To find the biaxial strain in the (001) plane at which HfO2 (P4_2/nmc) has a maximum zone-centre phonon frequency without LO shift of 743 cm⁻¹, within 3 cm⁻¹, a series of PBEsol calculations was run in Quantum ESPRESSO. Only the settings -3, -2, -1 and 0 % were available for the runs.

We start at 0 %, where the calculation yields 679 cm⁻¹.

The opening run sat at one end of the available settings, and the value it produced was too low. The remaining candidates all lie on one side, so -2 % comes next. Its result is 720 cm⁻¹.

A straight line through the last two runs reaches the target at about -3.1 %. The nearest available setting is -3 %, which gives 742 cm⁻¹.

Since this falls within the tolerance, the search is finished.